# Tuning the in-plane stress of MoSnS4 (P-6m2) by changing the biaxial strain in the (0001) plane

Suppose we need the in-plane stress of MoSnS4 (P-6m2) to be −5.3 GPa, to within 0.5 GPa. At which biaxial strain in the (0001) plane does that happen? Calculations with PBE+D3(BJ) in VASP can tell us. Keep in mind that runs can only be done at the following settings: -2, -1, +1 and +2 %.

To begin, a run at +1 % yields 2.3 GPa. So far the value is too high. Since more stretching needs more tensile stress, the next setting should lie on the side this points to, so we try −1 %. It gives −2.5 GPa. Using a straight line through the two latest results, the estimate is about −2.2 %. The closest setting we can use is −2 %, and it yields −5.2 GPa. We are now within the tolerance, which ends the search after three runs.

The table below lists every run described above, in the order in which it was made.

```
strain (%)  in-plane stress (GPa)
1                             2.3
−1                           −2.5
−2                           −5.2
```